Task: among 9 crystals that contain aluminium, find one with an effective hole mass of 0.45 mₑ, within 0.04 mₑ. The effective hole mass is calculated one candidate at a time with PBEsol in GPAW. The band gap of every candidate is known from earlier calculations and listed below.

| candidate | band gap (eV) |
|---|---|
| AlGa4Sb5 (I-4) | 0.35 |
| Al2Ga2CdHgTe8 (C2) | 1.21 |
| Li4Al2Ga2Te5Se3 (P1) | 1.87 |
| Ga3AlAs4 (I-42m) | 0.75 |
| Sc2AlGaSe6 (R3) | 0.44 |
| AlAuS2 (I-42d) | 0.74 |
| ScAl2GaO6 (R3) | 4.55 |
| AlHO2 (Pmn2_1) | 5.91 |
| Al2Ga5InAs8 (Cm) | 0.39 |

For crystals that contain aluminium, a larger band gap has mostly come with a larger effective hole mass in earlier results, and the choice uses this.

The first candidate is AlGa4Sb5. Its effective hole mass comes out as 0.06 mₑ. Below target, so Li4Al2Ga2Te5Se3 is chosen for its larger band gap of 1.87 eV. It yields 0.42 mₑ. Done in two runs: this crystal is the one that was looked for.